Tuning the pressure of BaTe (rock salt) by varying the isotropic strain

We look for the isotropic strain that brings the pressure of BaTe (rock salt) to 2.6 GPa, with a tolerance of 0.2 GPa, using PBE calculations in the unnamed code. The set of available settings is limited to -3, -2.5, -1.5, -1, -0.5, +0.5, +1, +1.5 and +2.5 %.

The first calculation is made at -1.5 % and gives 1.4 GPa.
At this stage the value is too low. We know that compressing the lattice raises the pressure, so we move to -2.5 % and obtain 2.6 GPa.
The target of 2.6 GPa is met within the tolerance, and the search ends here.